Problem: at which strain along [001] under uniaxial stress does the Fermi velocity of ZrCu (Cmcm) reach 2.33 ×10⁵ m/s, within 0.01 ×10⁵ m/s? I answer this with PBE calculations in VASP 6.6.1. The geometries come from a prior relaxation with PBEsol. I can only carry out calculations at 0, +1, +2 and +3 % and at no other setting.

A first run at 0 % yields 2.43 ×10⁵ m/s.

Starting from the extreme setting gave a value that is too high, so I move inward to +2 %. The result is 2.33 ×10⁵ m/s. Answer: +2 %. The value there, 2.33 ×10⁵ m/s, meets the target after two runs.